**K3Sb (P6_3/mmc) and the pressure needed for a target lattice parameter c**

At which pressure does the lattice parameter c of K3Sb (P6_3/mmc) reach 10.63 Å, within 0.04 Å? Calculations with vdW-DF2 in SIESTA 5.4.2 answer this. Only the settings 0, 1, 2 and 4 GPa are available for calculation.

The search opens at 0 GPa with a result of 10.84 Å.

So far the result is too high, and physics points the way: pressure usually shortens the lattice parameters. The search therefore tries 2 GPa and obtains 10.40 Å.

A straight line through the last two runs reaches the target at about 1.0 GPa. The nearest available setting is 1 GPa, and it gives 10.60 Å.

That meets the target of 10.63 Å within the tolerance, so no further runs are needed.